Among 11 crystals of space group Pmmm that contain silver, the aim was to find one with a density of 6.3 g/cm³ within 0.4 g/cm³. The density was calculated for one candidate at a time with PBEsol in VASP 6.6.1.

The search was guided by the known mean atomic mass of each candidate, given in the table below.

| candidate | mean atomic mass (u) |
|---|---|
| ZnAgPt2 | 140.9 |
| K3Ag3P2 | 62.9 |
| InNiCuAg | 86.2 |
| Al4NiCu2Ag | 50.2 |
| CoAgPtRu | 115.7 |
| Co3Ag | 71.2 |
| AlCuAg | 66.1 |
| Al5Ag | 40.5 |
| Ba2LaAg3O7 | 65.3 |
| Na3Ag3P2 | 56.8 |
| Al7Ag | 37.1 |

Among crystals of space group Pmmm that contain silver, earlier results showed that the density was mostly higher where the mean atomic mass was higher, and candidates were chosen accordingly.

The search began with InNiCuAg, which gave 9.9 g/cm³. Since the value exceeded the target, the next candidate had a lower mean atomic mass. This was Na3Ag3P2 (56.8 u), which gave 3.8 g/cm³. A straight line through the last two results placed the target at a mean atomic mass of about 68.8 u. Of the remaining candidates, Co3Ag came closest (71.2 u) and gave 9.8 g/cm³. According to a linear estimate, the target corresponded to a mean atomic mass of about 62.8 u. The next candidate was K3Ag3P2 (62.9 u), which gave 2.8 g/cm³. Fitting a straight line to the last two points gave a mean atomic mass of roughly 67.0 u for the target. The candidate nearest to this, AlCuAg (66.1 u), gave 6.3 g/cm³. This crystal met the requirement, and the search ended after five runs.